The mean nearest-neighbour distance as a selection criterion for crystals of space group P3m1

Target: a mean nearest-neighbour distance of 1.754 Å, within 0.030 Å, among 12 crystals of space group P3m1. Method: LAK in VASP, one candidate per run. For every candidate, the mean atomic mass is known in advance:

\begin{tabular}{lr}
\hline
candidate & mean atomic mass (u) \\
\hline
Al2InSb3 & 89.0 \\
GaAlAs2 & 61.6 \\
Al3BN4 & 18.5 \\
GaB2PN2 & 25.1 \\
Zr2HfPb3O9 & 75.1 \\
AlWCO & 59.7 \\
InB2PN2 & 32.6 \\
AlIn3N4 & 53.4 \\
SiGe2C & 46.3 \\
HfMo2CN2 & 68.4 \\
GaBN2 & 27.1 \\
MgZnSeS & 50.2 \\
\hline
\end{tabular}

Among crystals of space group P3m1, a higher mean atomic mass has mostly gone together with a larger mean nearest-neighbour distance in earlier results. The search uses this as a guide.

1. We start with HfMo2CN2. Its mean nearest-neighbour distance comes out as 2.189 Å.
2. Because the last result exceeds the target, SiGe2C is taken next for its lower mean atomic mass of 46.3 u. Its result is 2.159 Å.
3. The result lies above the target, which points to a lower mean atomic mass. The next candidate is Al3BN4, with 18.5 u, and it gives 1.765 Å.

The result matches the target of 1.754 Å within the tolerance, and this crystal is the one sought. The search ends after three runs.